The volume per atom at which the pressure of Mo (Pm-3m) attains -0.3 GPa, to within 0.2 GPa, is to be determined. For this purpose, calculations are carried out with LDA using VASP. The settings open to calculation are restricted to 15.397, 16.066, 16.674, 16.735, 16.819, 17.405, 18.074 and 18.744 Å³.

At 17.405 Å³, the first run yields -8.1 GPa. The value obtained so far is too low. Since a smaller volume means a higher pressure, the next run is made at 16.066 Å³, which gives 9.4 GPa. From a straight line through the two most recent results, the target is expected at about 16.808 Å³. At 16.819 Å³, the closest setting available, -0.8 GPa is obtained. As the target lies between the results for 16.066 Å³ and 16.819 Å³, the setting 16.735 Å³ is taken in between, where -0.2 GPa is obtained. The target is thus met at 16.735 Å³, with -0.2 GPa, after four runs. By interpolation between the calculated points, exactly -0.3 GPa would be obtained at about 16.7490 Å³.